Using VASP 6.6.1 with r2SCAN, 12 crystals with the cubic perovskite structure are screened one at a time for a volume per atom of 10.6 Å³, within 1.0 Å³.

Listed below is the mean atomic mass of each candidate, known in advance.

```
candidate  mean atomic mass (u)
TlSnCl3                   85.89
CsPbCl3                   89.29
KNbO3                     36.00
NaMgI3                    85.60
NaCaI3                    88.75
NiNF3                     25.94
CsVS3                     56.01
ZrAlPd3                   87.49
NaSrI3                    98.26
TiMnF3                    31.96
KYTe3                    102.16
ScAgGe3                   74.14
```

Within crystals with the cubic perovskite structure, the mean atomic mass and the volume per atom have tended to rise together: those with a higher mean atomic mass mostly have a larger volume per atom. This informs the choice.

Starting with NaCaI3 gives a volume per atom of 46.0 Å³. Too high. Moving to a lower mean atomic mass, the next candidate is NiNF3 (25.94 u), which gives 10.4 Å³. Target of 10.6 Å³ met. This crystal is the one the search was after.